Finding, among crystals that contain indium, a crystal that meets a required band gap

The question here is which of 10 crystals that contain indium has a band gap of 0.8 eV, within 0.1 eV. The band gap is calculated with PBE+D3 in Quantum ESPRESSO, for one candidate at a time. For each of the candidates, the volume per atom has been determined in previous calculations. The values are as follows.

| candidate | structure | volume per atom (Å³) |
|---|---|---|
| InBi | rock salt | 30.881 |
| InBSbN | P-6m2 | 20.162 |
| ZnIn2O4 | spinel | 12.940 |
| In4Se3S | P3m1 | 28.977 |
| InTe | P6_3/mmc | 36.406 |
| RbInPbP2 | P-4m2 | 36.623 |
| InSb | zinc blende | 35.630 |
| GaInSe2 | R3m | 27.303 |
| GaIn2P3 | Imm2 | 23.915 |
| AlInP2 | P3m1 | 23.112 |

Earlier results for crystals that contain indium show that those with a larger volume per atom mostly have a smaller band gap. This guides the choice among the candidates. The first candidate is InSb, whose band gap comes out as 0.0 eV. Since the result falls short of the target, we turn to a smaller volume per atom and take GaIn2P3, with 23.915 Å³, which gives 0.8 eV. That agrees with 0.8 eV within the tolerance, so this crystal is the one we were looking for.